To find the biaxial strain in the (10-10) plane that brings the mean nearest-neighbour distance of Ba2SrSi6 (P-3m1) to 2.6813 Å (tolerance 0.0006 Å), we ran a series of PET-OMAD-S calculations in UPET 0.3.1. Only the settings -1.5, -0.75, 0, +0.75 and +1.5 % are accessible in the present set of runs.

Our initial setting of -0.75 % gives 2.6708 Å. At this stage the result was too low. It is known that stretching a crystal usually moves its atoms apart, so +0.75 % was chosen next, giving 2.6811 Å. The result agrees with the target of 2.6813 Å within the tolerance, so the search stopped here.